# Which of the crystals that contain zinc reaches a target minimum direct gap

Using PBEsol in SIESTA, we calculate the minimum direct gap of 9 crystals that contain zinc one after another until one reaches 3.08 eV within 0.09 eV. All crystal structures are relaxed beforehand with r2SCAN. The following table gives the mean atomic mass of each candidate, available before the search.

```
candidate,mean atomic mass (u)
MgZnO2 (I4_1/amd),30
Zn2Ge2SbAsP2 (P1),67
Zn8Te7Se (Pmm2),93
Mg5ZnO6 (C2/m),24
Sr2ZnWO6 (Fm-3m),52
MgZnGa2In2O8 (Pm),42
Zn2As2O7 (C2/m),36
Zn2CdSe3 (P6_3mc),80
ZnS (wurtzite),49
```

Among crystals that contain zinc, a higher mean atomic mass mostly goes with a smaller minimum direct gap in earlier results. We use this trend to choose the next candidate.

1. For Zn2As2O7, the first candidate, we obtain a minimum direct gap of 2.49 eV.
2. To bring the value up, we select Mg5ZnO6, whose mean atomic mass of 24 u is lower, and obtain 3.93 eV.
3. The last two results place the target at a mean atomic mass of about 31 u on a straight line. Nearest among the remaining crystals is MgZnO2 (30 u), which gave 3.11 eV.

The calculation for MgZnO2 gives 3.11 eV, which meets the target.